At which biaxial strain in the (10-10) plane does the strain normal to the plane of SiGe (P-6m2) reach 0.53 %, to within 0.06 %? We answer this with HSE06 calculations in VASP 6.6.1. Keep in mind that runs can be done only at -1.5, -0.75, +0.75 and +1.5 %.

The first run, at −1.5 %, gives 0.65 %. The current result is too high. We know that a crystal that is stretched in a plane usually gets thinner across it, so we move to −0.75 %, and the value there is 0.33 %. No setting meets the target of 0.53 %. The neighbouring settings −1.5 % and −0.75 % give results on either side of it, but neither falls within the tolerance. The closer one is −1.5 %, with 0.65 %. A straight line between the two results reaches the target at about −1.22 %.